There are 12 crystals of four elements to choose from, and the target is a density of 8.668 g/cm³, within 0.200 g/cm³. Each candidate gets its own PBE calculation in Quantum ESPRESSO. For every candidate, the mean atomic mass is known in advance, as follows.

| candidate | structure | mean atomic mass (u) |
|---|---|---|
| ZrHfAl4C5 | R3m | 40 |
| Sr2ZnWO6 | P2_1/c | 52 |
| YSc2In2N5 | C2/m | 48 |
| Al6Co3AgIr2 | P-3m1 | 69 |
| ZrTi3S6O2 | Amm2 | 38 |
| K4BiPO5 | Amm2 | 43 |
| GaInAsN | R3m | 68 |
| TiNbCN | P4/mmm | 42 |
| Na2SbH2Cl | Pm | 34 |
| Zr3TiNb2N6 | Pm | 49 |
| SrHf2PbO6 | P4/mmm | 75 |
| CdPbTeSe | R3m | 132 |

Among crystals of four elements, a higher mean atomic mass has mostly gone together with a higher density in earlier results, and that pattern guides the search.

First up is Sr2ZnWO6, with a result of 6.696 g/cm³. Below the target, then. Next in line is SrHf2PbO6, chosen for its higher mean atomic mass of 75 u, and it gives 8.643 g/cm³. This is the crystal the search was looking for, found after two runs.